This part looks for the thickness of a film with (10-10) faces that gives ZnO (wurtzite) a mean nearest-neighbour distance of 1.8704 Å, within 0.0030 Å. All runs use r2SCAN in the unnamed code. We can only run the calculation at 5.7, 8.5, 11.4 and 14.2 Å.

To begin with, we calculate at 8.5 Å and get 1.8985 Å.

Too high so far. Since one run gives no direction, we add a run at 11.4 Å and get 1.9159 Å.

This went in the wrong direction, so we switch to 5.7 Å on the other side, which gives 1.8711 Å.

This is close enough to the target of 1.8704 Å, and the search ends after three runs.